# Adjusting share of Ga replaced by Al to set the mean nearest-neighbour distance of Ga6SbAs3P2 (Cm)

Calculations with PBEsol in VASP 6.6.1 were used to find the share of Ga replaced by Al at which the mean nearest-neighbour distance of Ga6SbAs3P2 (Cm) came to 2.4133 Å, to within 0.0007 Å. Runs were available for 0, 33.3, 50, 83.3 and 100 %, and only for these.

Starting at 100 %, the calculation returned 2.4275 Å. With the first run at the end of the range and its value too high, only one direction was left to search. The run at 83.3 % followed and returned 2.4250 Å. The straight line through the last two points crossed the target at about 5 %. At 0 %, the nearest setting, the result was 2.4129 Å. The result lay within the tolerance of the target, so no further runs were made.